Using VASP with PBEsol, the effective electron mass is calculated for one of 10 crystals that contain gallium after another, until one comes within 0.01 mₑ of 0.12 mₑ. Here are the candidates together with their band gap, as found in earlier calculations.

| candidate | structure | band gap (eV) |
|---|---|---|
| NaGa2AgTe4 | I-4 | 0.7 |
| CaMgGaAgSe4 | I-4 | 1.4 |
| GaAl3N4 | P3m1 | 3.3 |
| Al2Ga4P3N3 | C222 | 0.9 |
| Ga3InP4 | P-43m | 1.2 |
| Y7GaN8 | P-6m2 | 1.0 |
| Sc4AlGa3N8 | P3m1 | 2.3 |
| AlGaIn3P5 | Imm2 | 1.1 |
| Al3GaInSb5 | Imm2 | 0.6 |
| HfGaN2F | P-6m2 | 1.6 |

Earlier results for crystals that contain gallium show that those with a larger band gap mostly have a larger effective electron mass, which helps guide the choice.

The first candidate is CaMgGaAgSe4, and its effective electron mass comes out as 0.16 mₑ.

To bring the value down, a crystal with a smaller band gap is needed. AlGaIn3P5, with a band gap of 1.1 eV, gives 0.10 mₑ.

A linear estimate from the last two results points to a band gap of about 1.2 eV. Ga3InP4, at 1.2 eV, is the nearest of those left, and its result is 0.12 mₑ.

This is the crystal that was being looked for, so the search ends here.